## Target volume per atom for MgZn3O4 (P3m1): scan of biaxial strain in the (0001) plane

At which biaxial strain in the (0001) plane does the volume per atom of MgZn3O4 (P3m1) reach 11.63 Å³ within 0.03 Å³? Determined by calculations with PET-OMAD-S in UPET. Calculations can be run at -2.4, -1.2, 0, +1.2 and +2.4 % and at no other settings.

Run 1 at 0 %: 11.84 Å³. The result is too high, and stretching a crystal usually gives it more volume. The search therefore continues with −2.4 %, giving 11.55 Å³. A straight line through the last two runs reaches the target at about −1.7 %. The nearest available setting, −1.2 %, gives 11.69 Å³. No setting meets the target of 11.63 Å³. The neighbouring settings −2.4 % and −1.2 % bracket it, but neither is within tolerance. Closest is −1.2 % with 11.69 Å³. A linear interpolation reaches the target at about −1.7 %.